Aim: find the biaxial strain in the (001) plane at which Ni2Pt (P2/m) has a volume per atom of 12.19 Å³, within 0.01 Å³. Method: PBEsol, run in VASP 6.6.1. No setting other than 0, +0.5, +1 and +1.5 % can be run.

A first run is made at 0 %. It gives 12.11 Å³.

+1 % is tried next because the value so far is too low and stretching a crystal usually gives it more volume. The result is 12.27 Å³.

A straight line through the last two runs reaches the target at about +0.50 %. The nearest available setting, +0.5 %, gives 12.19 Å³.

That meets the target of 12.19 Å³ within the tolerance, so no further runs are needed.

For reference, the runs above in the order they were made.

```
strain (%)  volume per atom (Å³)
0                          12.11
1                          12.27
0.5                        12.19
```